**Which of the crystals with the wurtzite structure meets the mean nearest-neighbour distance requirement**

Among 12 crystals with the wurtzite structure, we look for one whose mean nearest-neighbour distance equals 2.606 Å within 0.030 Å. SIESTA calculates the mean nearest-neighbour distance at the PBE+D3 level for one candidate at a time.

The following table gives the mean atomic mass of every candidate.

```
candidate	mean atomic mass (u)
CuI	95.2
CdSe	95.7
ZnTe	96.5
BeO	12.5
GaAs	72.3
GaSb	95.7
GaP	50.3
ZnS	48.7
GaN	41.9
ZnSe	72.2
CdTe	120.0
BeTe	68.3
```

Earlier results for crystals with the wurtzite structure show that a higher mean atomic mass mostly goes with a larger mean nearest-neighbour distance. This guides the choice of the next candidate.

Starting with BeTe, we obtain 2.436 Å. The value undershoots, so we select CuI, whose mean atomic mass of 95.2 u is higher. This gives 2.624 Å. That result matches the target within the tolerance, and this crystal is the one the search looks for.